Find, with LDA in the unnamed code, the biaxial strain in the plane normal to [001] that gives MgO (rock salt) a volume per atom of 9.05 Å³ within 0.03 Å³. Runs are possible only at -3, -2.5, -2, -1.5, -1, 0, +0.5, +2 and +2.5 %.

Start at -2.5 %, which gives 8.68 Å³. The value is too low. Since stretching a crystal usually gives it more volume, the next setting is 0 %, which gives 8.99 Å³. A linear estimate puts the target at about +0.48 %, so +0.5 % is next and gives 9.06 Å³. The target of 9.05 Å³ is met within the tolerance, and the search stops here.